Search over pressure for a set density of Zr2Hf2CN3 (P3m1)

The question is which pressure brings the density of Zr2Hf2CN3 (P3m1) to 10.546 g/cm³, within 0.009 g/cm³. Calculations with PBEsol in VASP answer it. The set of possible settings is limited to 0, 1.5, 3 and 4.5 GPa.

First setting: 1.5 GPa. Result: 10.489 g/cm³. The value so far is too low. It is known that pressure raises the density. This points to 3 GPa. The run there gave 10.547 g/cm³. The value falls inside the tolerance. The search took two runs in all.